We seek the pressure at which the lattice parameter a of HfN (NiAs type) reaches 3.102 Å within 0.003 Å, using calculations with PET-OMAD-S in UPET. Computations were restricted to 0, 5, 10 and 15 GPa.

We start at 0 GPa, which gives 3.121 Å. As pressure usually shortens the lattice parameters and the result so far is too high, the search moves to 5 GPa, giving 3.102 Å. The result matches the target of 3.102 Å within tolerance, and no further runs are needed.